One at a time, 10 crystals that contain oxygen are calculated with PBE0@PBE in GPAW 26.7.0 until one has a band gap of 2.7 eV, within 0.2 eV. The structures used here were relaxed in advance at the PBEsol level.

Each candidate's mean atomic mass is known beforehand. The values are as follows.

```
candidate          mean atomic mass (u)
Hf3SiO8 (Cmmm)                       58
MgAl2O4 (spinel)                     20
LiGaO2 (R-3m)                        27
Cd4SiGeO8 (P3m1)                     48
AlAgO2 (P6_3/mmc)                    42
Bi2SeO2 (I4/mmm)                    106
MgGa2O4 (spinel)                     33
IClO (R-3)                           59
KNbO2 (P6_3/mmc)                     41
Zr3HfO8 (P-4m2)                      48
```

Earlier results for crystals that contain oxygen show that those with a higher mean atomic mass mostly have a smaller band gap. This guides the choice here, though the rule is drawn from crystals that contain oxygen only.

1. Starting with MgAl2O4, the result is 7.8 eV.
2. Above the target, so the search moves to a higher mean atomic mass. IClO, with 59 u, gives 2.8 eV.

That result meets the target of 2.7 eV, and the search stops after two runs.